**Crystals that contain nitrogen: search for a given volume per atom**

To find which of 10 crystals that contain nitrogen reaches a volume per atom of 12.44 Å³ within 0.40 Å³, we ran SevenNet-0+D3(BJ) calculations in SevenNet, one candidate at a time.

The candidates and their already known mean atomic masses were as follows.

| candidate | structure | mean atomic mass (u) |
|---|---|---|
| YSc4GaN6 | Cm | 35.2 |
| Si5GeN8 | F-43m | 23.2 |
| AlIn2AsN2 | Cm | 59.9 |
| GaAl3N4 | C2/m | 25.8 |
| HfSi2N4 | Cc | 41.5 |
| CuPbH12N2O6 | P-1 | 18.5 |
| Sc3Al2N5 | C2/m | 25.9 |
| Ge4SN4O | Cm | 39.5 |
| Ca2NCl | P-3m1 | 32.4 |
| ScAlN2 | I4_1/amd | 25.0 |

Earlier results had shown that, for crystals that contain nitrogen, the mean atomic mass and volume per atom mostly rise together, a higher mean atomic mass going with a larger volume per atom. This informed the choice.

The search began with CuPbH12N2O6. Its volume per atom was 8.02 Å³.

The result fell short of the target, so we went to Ca2NCl, whose mean atomic mass of 32.4 u is higher. It gave 18.77 Å³.

A straight line through the last two results put the target at a mean atomic mass of about 24.2 u. The nearest remaining candidate was ScAlN2 (25.0 u), which gave 9.94 Å³.

Joining the last two results by a straight line gave a mean atomic mass of about 27.1 u. We took Sc3Al2N5, the nearest remaining candidate at 25.9 u, and got 10.16 Å³.

The search was closed after four runs without finding a suitable crystal. To reach 12.44 Å³, the mean atomic mass would have had to lie between 25.9 u and 32.4 u, going by the rule and the results obtained. The untried candidates all fell outside this range. The closest value recorded was 10.16 Å³, for Sc3Al2N5.